Tuning the band gap of InS (single layer) through the strain along the line at right angles to a shortest lattice vector under uniaxial stress

For InS (single layer), the strain along the line at right angles to a shortest lattice vector under uniaxial stress is varied until the band gap reaches 1.712 eV within 0.009 eV, with each run calculated by LDA in Quantum ESPRESSO. Before these calculations, the structures were relaxed with a different method, PBEsol. At settings other than -1.5, -0.75, 0, +0.75 and +1.5 %, no runs could be done.

A first run at -0.75 % results in 1.857 eV. This lies above the target. To find out which way to go, a second run is made at 0 %, and it gives 1.815 eV.

From a straight line through the last two runs, the target should be reached near +1.84 %. The run at +1.5 %, the nearest available setting, gives 1.710 eV. The difference from the target is within the tolerance, and the search was complete after three runs.

The runs described so far are summarised below in the order in which they were made.

| strain (%) | band gap (eV) |
|---|---|
| -0.75 | 1.857 |
| 0 | 1.815 |
| 1.5 | 1.710 |